Using SevenNet-0 in SevenNet 0.13.0, we calculate the Young's modulus of 8 crystals of space group P4_2/mnm that contain oxygen one at a time until one comes to 507.16 GPa, within 8.00 GPa. The following table summarises what earlier calculations tell us about the mean nearest-neighbour distance of each candidate.

```
candidate,mean nearest-neighbour distance (Å)
TiO2,1.9633
ZrO2,2.1302
CaTa2O6,2.0350
MgO,1.9761
GeO2,1.9002
SnO2,2.0917
Li3AgO3,1.9642
SiO2,1.7754
```

Within crystals of space group P4_2/mnm that contain oxygen, earlier results show the mean nearest-neighbour distances and Young's moduli mostly moving in opposite directions, with a larger mean nearest-neighbour distance usually meaning a lower Young's modulus. This is what guides our choice. Starting with CaTa2O6, we get 185.61 GPa. To bring the result up, we choose SiO2, whose mean nearest-neighbour distance is smaller at 1.7754 Å. The calculation gives 509.37 GPa. This is the crystal we were looking for, and the search ends here.